This part of the data set asks at which pressure the volume per atom of CuAu (P4/mmm) reaches 14.603 Å³, within 0.030 Å³. The answer comes from calculations with PET-OMat-S in UPET. Calculations exist at 0, 1.5, 3, 4.5 and 6 GPa. Settings in between were not run.

A first run is made at 0 GPa. It gives 14.883 Å³. The value so far is too high. Since pressure lowers the volume per atom, the next run uses 3 GPa, which gives 14.582 Å³. This is within the tolerance, and the search ends after two runs.